This search looks for the pressure that gives YIr2Si2 (I4/mmm) a density of 11.40 g/cm³, allowing 0.02 g/cm³. All runs are done in the unnamed code with LDA. Only the settings 0, 3, 6 and 9 GPa are accessible to the calculations.

A first calculation at 0 GPa gives 11.10 g/cm³. The current value is too low. Since pressure raises the density, the next run moves to 6 GPa, which gives 11.41 g/cm³. This meets the target of 11.40 g/cm³ within the tolerance, and the search is complete after two runs.